Tuning the volume per atom of Si (P6_3/mmc) by varying the pressure

At which pressure does the volume per atom of Si (P6_3/mmc) reach 19.992 Å³, within 0.080 Å³? Answered by PET-OMat-S calculations in UPET 0.3.1. Only 0, 2, 4 and 8 GPa are available as settings.

Beginning at 0 GPa: 20.421 Å³.

The result so far is too high, and pressure lowers the volume per atom. 2 GPa is therefore next and gives 20.003 Å³.

The target of 19.992 Å³ is met within tolerance, so the search stops here.